A target volume per atom of 9.87 Å³, with a tolerance of 0.03 Å³, is set for Co2SiO4 (spinel). The required biaxial strain in the (001) plane is located by calculations with PBE in Quantum ESPRESSO. Only the settings -3, -1.5, 0, +1.5 and +3 % are available for runs.

A value of 10.03 Å³ results from the initial run at +3 %. The value obtained so far is too high. Since stretching a crystal usually gives it more volume, +1.5 % was run next, and 9.87 Å³ was obtained. With this, 9.87 Å³ is reached within the tolerance, and no further setting is tried.